Using PET-MAD-S 1.6 in UPET, we look for the biaxial strain in the (010) plane that brings the minimum optical phonon frequency of TaNbP2 (Imm2) to 150.96 cm⁻¹, within 0.70 cm⁻¹. Any answer must be taken from the settings that can actually be run, which are -3, -2, -1 and 0 %.

We start at -3 %, which gives 162.09 cm⁻¹.

The first run used the setting at one end of the range, and its value came out too high. That leaves only the settings on one side, so -1 % is tried next. It gives 151.45 cm⁻¹. The target is reached at -1 %, with a value of 151.45 cm⁻¹. The search took two runs.